The task is to find which of 9 crystals of two elements has an elastic constant C11 of 699 GPa, within 30 GPa. The elastic constant C11 is calculated for one candidate at a time with MS2 in GPAW 26.7.0.

The table below lists the formation energy of the candidates, taken from previous calculations.

\begin{tabular}{lrr}
\hline
candidate & structure & formation energy (eV/atom) \\
\hline
AlSb & zinc blende & -0.24 \\
BP & wurtzite & -0.52 \\
NbC & rock salt & -0.60 \\
GaAs & zinc blende & -0.34 \\
PbSe & rock salt & -0.51 \\
InP & zinc blende & -0.25 \\
TaC & rock salt & -0.59 \\
NbMo & CsCl type & -0.13 \\
InAs & zinc blende & -0.24 \\
\hline
\end{tabular}

Earlier results for crystals of two elements show that those with a higher formation energy mostly have a lower elastic constant C11. This trend guides the choice of candidates here. For GaAs, the first candidate, the calculation gave 116 GPa. As the value is too low, the search moved to a lower formation energy, choosing NbC (-0.60 eV/atom). The calculation gave 718 GPa. The result matches the target of 699 GPa, so this is the crystal that was looked for. The search took two runs.